Which of the crystals of space group R3m has the wanted elastic constant C12

Which of 9 crystals of space group R3m has an elastic constant C12 of 40 GPa, within 4 GPa? We calculate the elastic constant C12 with PBEsol in the unnamed plane-wave code, one candidate at a time.

We know the volume per atom of each candidate from earlier calculations, and the table shows these values.

| candidate | volume per atom (Å³) |
|---|---|
| Zn3CdSeS3 | 21.257 |
| CdCu3SiSnO8 | 11.198 |
| NbWC | 13.002 |
| Al4GaN5 | 10.664 |
| TaMoN | 12.462 |
| InCdSbS | 29.759 |
| Zn4CdSe2S3 | 21.503 |
| AlIn4N5 | 14.462 |
| ZnAlSeN | 15.456 |

The choice follows a trend from earlier results for crystals of space group R3m: those with a larger volume per atom mostly have a lower elastic constant C12. The first candidate, CdCu3SiSnO8, gives 133 GPa. The result lies above the target. We therefore turn to Zn4CdSe2S3, whose volume per atom of 21.503 Å³ is larger, and obtain 52 GPa. A larger volume per atom should bring the value down, so we try InCdSbS (29.759 Å³) and find 35 GPa. The search ends here without a match. The results so far, together with the rule that guides the search, place the wanted crystal at a volume per atom between 21.503 Å³ and 29.759 Å³, but none of the untried candidates falls in that range. The closest result is that of InCdSbS, at 35 GPa.